The question is at which pressure the band gap of AlGa2AsP2 (P3m1) reaches 1.232 eV, within 0.007 eV. Calculations with PBEsol in VASP are used to answer it. The accessible settings are limited to 0, 2, 4 and 6 GPa, and the answer is therefore confined to these values.

A first calculation was made at 2 GPa. It gave 1.325 eV. As the value is too high and the direction is not yet known, a second point was calculated at 4 GPa. The result was 1.276 eV.

A straight line through the last two runs reaches the target at about 5.8 GPa. The nearest available setting, 6 GPa, gave 1.229 eV. The result agrees with the target of 1.232 eV within the tolerance, so no further runs are needed. The search took three runs.